The aim is to locate the pressure for which the heat capacity at 300 K of AgBr (rock salt) comes to 25.26 J/(K·mol of atoms) within 0.04 J/(K·mol of atoms), using PBEsol in VASP 6.6.1. The calculations can only be done at 2, 4, 6 and 8 GPa, not at values in between.

At 6 GPa, the first result is 25.00 J/(K·mol of atoms). This falls short of the target, but one point alone does not tell the direction, so the next run is at 8 GPa. It gives 24.83 J/(K·mol of atoms). Reversing direction after a step the wrong way, the run at 4 GPa gives 25.24 J/(K·mol of atoms). This is close enough to the target of 25.26 J/(K·mol of atoms), and the search ends after three runs.